For Al2GaB2N5 (Cm), we search for the strain along [001] under uniaxial stress that brings the volume per atom to 8.784 Å³, within 0.006 Å³. Each run uses SevenNet-l3i5 in SevenNet 0.13.0. The available runs use -2, -1, 0, +1 and +2 %, and nothing lies in between.

We start at −2 % and obtain 8.756 Å³. The current result is too low. Since stretching a crystal usually gives it more volume, the next run moves to 0 %, which gives 8.817 Å³. From a straight line through the last two points, the target lies at about −1.1 %. The nearest setting, −1 %, gives 8.786 Å³. The result falls within the tolerance, which completes the search.